I need the strain along [1-100] under uniaxial stress at which Al6SiGe (P-6m2) has a volume per atom of 16.20 Å³, with a tolerance of 0.02 Å³. To find it I ran PET-OMAD-S calculations in UPET at several settings. I can run the calculation at -1.5, 0, +1.5 and +3 % and at no other setting.

A first calculation at 0 % yields 16.10 Å³. The value so far is too low. Since stretching a crystal usually gives it more volume, I moved to +1.5 %, which gave 16.15 Å³. The straight line through the last two results meets the target at about +3.0 %. At +3 %, the closest setting, the result is 16.23 Å³. Conclusion: no available setting gives 16.20 Å³ within tolerance. The results for +1.5 % and +3 %, which sit next to each other, fall on either side of it. +3 % comes closest with 16.23 Å³. Interpolating linearly between the two, I expect the target at about +2.4 %.